For Al2GaN3 (I-4m2), we search for the biaxial strain in the (001) plane that gives a c-axis lattice thermal conductivity at 300 K of 84.66 W/(m K), within 0.90 W/(m K). Each run uses PBEsol in VASP 6.6.1. We pick the answer from -3, -2, -1 and 0 %, because those are the only settings we can run.

We start at -3 % and get 89.52 W/(m K). Our first run sits at an extreme setting, and its value comes out too high. Only settings on one side remain, so we try -1 % next, which gives 77.76 W/(m K). The linear estimate from the last two runs points to about -2.2 %, so we run the nearest setting, -2 %, and get 84.76 W/(m K). The result falls within the tolerance, and we stop after three runs.